We wish to determine the strain along [11-20] under uniaxial stress that brings the density of BaSrTe2 (R-3m) to 4.835 g/cm³, to within 0.005 g/cm³. The calculations are made in MACE 0.3.16 with MACE-MPA-0. In the present case, a calculation can be run at -1.5, 0, +1.5 and +3 % only.

The first run, at 0 %, gives 4.865 g/cm³. Our result is too high, and we use what is known to decide the next step. As stretching a crystal usually lowers its density, the appropriate setting is +1.5 %. With it we obtain 4.832 g/cm³. With this result the target is met within the tolerance. In total the search required two runs. An interpolation between the runs suggests that the value of exactly 4.835 g/cm³ corresponds to roughly +1.36 %.